Searching crystals that contain antimony for a given band gap

Among 14 crystals that contain antimony, the search looks for one with a band gap of 4.4 eV (within 0.1 eV). Each candidate is calculated separately with revPBE+D3 in SIESTA. The following table collects the mean nearest-neighbour distance of the candidates, as found in earlier calculations.

| candidate | mean nearest-neighbour distance (Å) |
|---|---|
| GaIn2Sb3 (I-4m2) | 2.7837 |
| BiSb3Se6 (R3m) | 2.8901 |
| AlSb (zinc blende) | 2.6817 |
| Ga4SbP3 (P-43m) | 2.4402 |
| GaIn3Sb4 (P-43m) | 2.7699 |
| Al5SbP4 (I-4) | 2.4015 |
| CsSbF6 (R-3) | 2.1133 |
| BiSbTe2S (R3m) | 2.9721 |
| Sb2S3 (R-3m) | 2.7467 |
| Al2SbP (Cm) | 2.4516 |
| Bi2Sb2Se3S3 (R3m) | 2.8248 |
| In3Sb2P (Imm2) | 2.6755 |
| Al2SbAs (Cm) | 2.5285 |
| Al4Sb2AsP (Cm) | 2.4853 |

Among crystals that contain antimony, earlier results suggest that the band gap mostly falls as the mean nearest-neighbour distance rises. The search uses this to choose the next candidate. The search begins with Bi2Sb2Se3S3, which gives 0.3 eV. The last result is too low, so a crystal with a smaller mean nearest-neighbour distance is next: CsSbF6, whose mean nearest-neighbour distance is 2.1133 Å. It gives 4.4 eV. The search stops here, since this crystal is the one that was looked for.